# A search among crystals of space group C2/c for a given band gap

Which of 11 crystals of space group C2/c has a band gap of 1.4 eV, within 0.3 eV? To find out, we calculate the band gap for one candidate after another with rVV10 in the unnamed code.

Below, each candidate is shown with its mean atomic mass, known beforehand.

```
candidate,mean atomic mass (u)
GeF4,29.72
PdSe2O5,43.04
SnF4,38.94
ZnWO4,52.20
N,14.01
ZnMoO4,37.55
PbF4,56.64
CF4,17.60
SiF4,20.82
HSeC2,26.00
CI4,103.92
```

To pick candidates, we rely on what earlier results for crystals of space group C2/c show: those with a higher mean atomic mass mostly have a smaller band gap.

The search begins with SiF4, at 7.5 eV. That is too high, so a crystal with a higher mean atomic mass is next: PbF4, whose mean atomic mass is 56.64 u. It gives 1.2 eV. Since the result agrees with the target value, 1.4 eV, within the tolerance, this is the crystal we wanted.